This brief searches 11 crystals that contain oxygen for one whose effective electron mass is 0.53 mₑ, to within 0.01 mₑ. Each candidate is calculated in turn with revPBE+D3(BJ), using Quantum ESPRESSO. For each candidate, the band gap is already available from earlier calculations.

<table>
<tr><th>candidate</th><th>structure</th><th>band gap (eV)</th></tr>
<tr><td>MgZnO2</td><td>R-3m</td><td>2.4</td></tr>
<tr><td>Ca4SO3</td><td>Pm-3m</td><td>2.9</td></tr>
<tr><td>KBiO2</td><td>P4mm</td><td>0.7</td></tr>
<tr><td>BaO</td><td>rock salt</td><td>2.2</td></tr>
<tr><td>Ca4S3O</td><td>Pm-3m</td><td>2.2</td></tr>
<tr><td>SiGeO4</td><td>Cmmm</td><td>3.1</td></tr>
<tr><td>MgGeO3</td><td>P4mm</td><td>1.5</td></tr>
<tr><td>MgO</td><td>rock salt</td><td>5.0</td></tr>
<tr><td>SrO</td><td>rock salt</td><td>3.4</td></tr>
<tr><td>CaO</td><td>rock salt</td><td>3.7</td></tr>
<tr><td>LaAlO3</td><td>cubic perovskite</td><td>3.6</td></tr>
</table>

For crystals that contain oxygen, earlier results suggest that the band gap and the effective electron mass tend to rise together. Candidates with a larger band gap are therefore expected to have a larger effective electron mass. For MgGeO3, the first candidate, the calculated effective electron mass is 0.25 mₑ. This is too low, so a crystal with a larger band gap is tried next: CaO, whose band gap is 3.7 eV. It gives 0.57 mₑ. A linear estimate from the last two results places the target near a band gap of 3.4 eV. The closest remaining candidate is SrO (3.4 eV), which yields 0.53 mₑ. The result is close enough to 0.53 mₑ, so this crystal is the one the search was looking for.